This protocol describes a search through 9 crystals of space group I-42d for a melting point of 991 K, within 10 K. The candidates are calculated one by one with VASP at the r2SCAN level. Melting was simulated with a machine-learned potential, and the result corrected to r2SCAN. The table below lists the bulk modulus of each candidate, known from earlier calculations.

| candidate | bulk modulus (GPa) |
|---|---|
| MgGeAs2 | 60.2 |
| AgGaS2 | 69.2 |
| AlAgTe2 | 47.4 |
| BeGeAs2 | 77.3 |
| CdSnP2 | 65.3 |
| GaAgSe2 | 58.2 |
| AlAgS2 | 71.0 |
| InAgS2 | 59.3 |
| InAgSe2 | 51.1 |

Earlier results for crystals of space group I-42d show that those with a higher bulk modulus mostly have a higher melting point. This guides the choice of the next candidate.

1. The first calculation, for AgGaS2, gives 1297 K.
2. Since we are above the target, we move to a lower bulk modulus. InAgSe2, at 51.1 GPa, gives 1022 K.
3. From a linear estimate through the two most recent results, the target should lie at a bulk modulus of about 49.1 GPa. The next candidate is AlAgTe2, with 47.4 GPa, and it gives 993 K.

Hence this crystal is the one we set out to find, and the search ends.